# Dependence of the volume per atom of Ni2SbAs (P-6m2) on the strain along [11-20] under uniaxial stress

The question here is which strain along [11-20] under uniaxial stress gives Ni2SbAs (P-6m2) a volume per atom of 15.727 Å³, within 0.010 Å³. It is answered by a series of r2SCAN calculations in the unnamed plane-wave code. Calculations are available only at the settings -1.5, 0, +1.5 and +3 %.

The initial run is made at 0 % and gives 15.652 Å³. It is established that stretching a crystal usually gives it more volume. Since the value so far is too low, the search moved to +1.5 %, where the calculation gave 15.728 Å³. The run at +1.5 % gives 15.728 Å³, which is close enough to 15.727 Å³. The search ends after two runs. If the results are interpolated, the setting that gives exactly 15.727 Å³ is about +1.48 %.